# Reaching a target transverse strain in HfSnS4 (P-3m1) by adjusting the strain along [11-20] under uniaxial stress

For HfSnS4 (P-3m1), the aim is a transverse strain of -0.21 %, within 0.02 %. The strain along [11-20] under uniaxial stress is varied, and each setting is calculated with PBE+D3(BJ) in the unnamed code. Runs can be carried out at -1, -0.5, +0.5 and +1 %, and at no other setting.

A first run at -1 % gives 0.21 %. So far the value is too high. The relevant fact is that a crystal that is stretched in one direction usually shrinks across it. Accordingly, -0.5 % is tried next. Its result is 0.11 %. A straight line through the last two runs reaches the target at about +1.10 %. The nearest available setting is +1 %, which gives -0.22 %. With this value the target is reached within the tolerance. The search is complete.